At which biaxial strain in the (001) plane does the band gap of Al3InN4 (Pm) hit 1.761 eV, within 0.010 eV? We find out by running PBE calculations in VASP. Keep in mind that the calculations can only be done at 0, +1.5, +3 and +4.5 %.

The first run, at 0 %, gives 2.001 eV.

Too high at the very first setting, which was already at the edge of the range. So the search can only continue on one side, and +3 % is the next stop. It returns 1.865 eV.

A linear estimate from the last two points puts the target near +5.3 %, so we run the closest setting, +4.5 %, and get 1.762 eV.

The search ends here, since this is within the tolerance. Total: three runs.